The change in volume per atom of 13 gallium-doped crystals is computed candidate by candidate at the PBE level in VASP until a value of 0.94 % within 0.20 % is obtained. The following table lists the candidates together with their distance to the site's neighbours, taken from earlier calculations.

| candidate | crystal structure | defect | mean distance to neighbours (Å) |
|---|---|---|---|
| TiSnO4 | I-4m2 | Ga-doped, cell of 30 atoms | 2.098 |
| MgZn2O3 | Imm2 | Ga-doped, cell of 30 atoms | 1.910 |
| WSiC2 | P3m1 | Ga-doped, cell of 32 atoms | 2.041 |
| SrAl2Si2 | P-3m1 | Ga-doped, cell of 30 atoms | 2.556 |
| Cu3Pt | Cu3Au type | Ga-doped, cell of 32 atoms | 2.659 |
| Si2GeSn | Pmm2 | Ga-doped, −2.4% biaxial strain in the (001) plane, cell of 32 atoms | 2.507 |
| Mg3ZnO4 | P3m1 | Ga-doped, cell of 32 atoms | 1.929 |
| Li2ZnSnS4 | I-4 | Ga-doped, cell of 32 atoms | 2.309 |
| Co3S4 | Fd-3m | Ga-doped, cell of 28 atoms | 2.312 |
| Be4TeO7 | F-43m | Ga-doped, cell of 48 atoms | 1.821 |
| MgZnSn2O6 | R3 | Ga-doped, cell of 40 atoms | 2.004 |
| SrPt2 | cubic Laves | Ga-doped, cell of 24 atoms | 2.698 |
| Pb5Te4Se | Fmmm | Ga-doped, cell of 30 atoms | 3.189 |

Earlier results for gallium-doped crystals show that a larger distance to the site's neighbours mostly goes with a smaller change in volume per atom, and this trend is used to guide the choice of candidates. The search begins with Ga-doped MgZnSn2O6, for which a change in volume per atom of 0.47 % is calculated. As the result is too low, Ga-doped MgZn2O3 is calculated next, its distance to the site's neighbours of 1.910 Å being smaller. It yields 0.81 %. With this value, the target of 0.94 % is reached, and this crystal was taken as the answer after two runs.